Finding a set effective hole mass among crystals that contain selenium

Question: which of 11 crystals that contain selenium has an effective hole mass of 0.13 mₑ, within 0.01 mₑ? The effective hole mass is calculated with PBEsol+D3 in GPAW, one candidate at a time. The calculations use structures relaxed beforehand with PBE+D3(BJ). Known minimum direct gap, taken from earlier calculations, per candidate:

| candidate | minimum direct gap (eV) |
|---|---|
| Al4Se3S (P3m1) | 2.077 |
| In2SeS (P-3m1) | 0.417 |
| InBiSe3 (P2_1/m) | 0.392 |
| Al8Se5S3 (P3m1) | 2.136 |
| Al4Te2SeS (P3m1) | 1.222 |
| In2SeS (P-6m2) | 0.343 |
| BiSbTeSe2 (R3m) | 0.324 |
| GaIn2Se3 (C2/m) | 1.000 |
| Ga4Te2SeS (P3m1) | 0.455 |
| Al2SeS (P-6m2) | 2.241 |
| Ga3SeS2 (C2/m) | 1.122 |

The choice follows a trend seen in earlier results for crystals that contain selenium. There, a larger minimum direct gap mostly means a larger effective hole mass. Run 1 is Ga3SeS2. Its effective hole mass comes out as 0.31 mₑ. Above the target. A smaller minimum direct gap is needed, so BiSbTeSe2 comes next, with 0.324 eV. Its result is 0.11 mₑ. Linear estimate: a minimum direct gap of about 0.404 eV. Nearest remaining candidate: InBiSe3, with 0.392 eV. Result: 0.32 mₑ. Too high, so the search moves to a smaller minimum direct gap. In2SeS (P-6m2) has 0.343 eV and gives 0.13 mₑ. Result: In2SeS (P-6m2), with 0.13 mₑ. This meets the target.